Finding a crystal with a chosen effective electron mass among crystals that contain gallium

Which of these 10 crystals that contain gallium has an effective electron mass of 0.084 mₑ, within 0.010 mₑ? I calculate the effective electron mass one candidate at a time, with r2SCAN in GPAW. The structures were relaxed beforehand with PBEsol. Each candidate's band gap, taken from earlier calculations, is shown below.

<table>
<tr><th>candidate</th><th>structure</th><th>band gap (eV)</th></tr>
<tr><td>GaCuO2</td><td>P6_3/mmc</td><td>1.3</td></tr>
<tr><td>Ga5InP6</td><td>Pmm2</td><td>1.7</td></tr>
<tr><td>AlGa7Sb3As5</td><td>Pm</td><td>0.6</td></tr>
<tr><td>GaCd2AgTe4</td><td>I-42m</td><td>1.0</td></tr>
<tr><td>GaAlN2</td><td>R3m</td><td>3.4</td></tr>
<tr><td>Ga4InBN6</td><td>P3m1</td><td>1.2</td></tr>
<tr><td>AlGa2N3</td><td>I-4m2</td><td>3.1</td></tr>
<tr><td>AlGa2As3</td><td>P3m1</td><td>1.3</td></tr>
<tr><td>LiGaSiO4</td><td>C2/m</td><td>4.3</td></tr>
<tr><td>ScGaN2</td><td>P3m1</td><td>2.7</td></tr>
</table>

I rely on a trend seen in earlier results for crystals that contain gallium: a larger band gap usually means a larger effective electron mass.

Starting with AlGa7Sb3As5: 0.058 mₑ. Below target. The next choice is GaCd2AgTe4, with a larger band gap of 1.0 eV, giving 0.087 mₑ. This crystal fits, which ends the search.